**Using pressure to adjust the lattice parameter a of HfAl2PbO6 (I-42m)**

The question is this. At which pressure does the lattice parameter a of HfAl2PbO6 (I-42m) reach 5.1364 Å, within 0.0090 Å? We answer it with calculations using PET-MAD-S 1.6 in UPET. Runs can only be made at 0, 5, 10 and 20 GPa.

A first calculation at 0 GPa gives 5.2399 Å.
Here the result is too high. Since pressure usually shortens the lattice parameters, we can tell where to look rather than guess. The next run uses 5 GPa, and it yields 5.1854 Å.
The last two runs define a straight line. It meets the target at about 9.5 GPa, so we take the nearest setting, 10 GPa. The result is 5.1383 Å.
The result lies within the tolerance, so no further runs are needed.